**Screening crystals that contain yttrium for a target volume per atom**

Out of 11 crystals that contain yttrium, one is sought whose volume per atom equals 18.1 Å³ within 0.4 Å³. The volume per atom is computed candidate by candidate with CHGNet 0.3.0 in the chgnet package.

For each candidate the mean atomic mass is known in advance, as listed below.

| candidate | structure | mean atomic mass (u) |
|---|---|---|
| Y2BiSbO7 | Imma | 56.41 |
| YRh2 | cubic Laves | 98.24 |
| YV2BiO8 | I-4m2 | 43.98 |
| La2YAlO6 | R-3 | 48.97 |
| YPt2 | cubic Laves | 159.69 |
| Na3Y3Se5S | Cm | 63.55 |
| LaYIn2O6 | P3m1 | 55.35 |
| Y2C | R-3m | 63.27 |
| La2LuYO6 | P3m1 | 63.77 |
| YAlBi2O6 | P4/mmm | 62.98 |
| YTaO4 | P2/c | 55.64 |

Earlier work on crystals that contain yttrium links the mean atomic mass to the volume per atom. Where the mean atomic mass is higher, the volume per atom is mostly larger as well. This guides the selection. La2YAlO6 is calculated first. The result is 13.3 Å³. The value falls short of the target, so the search moves to a higher mean atomic mass. The next candidate, YRh2, has 98.24 u. It yields 18.1 Å³. With this result the sought crystal is found. The search is complete.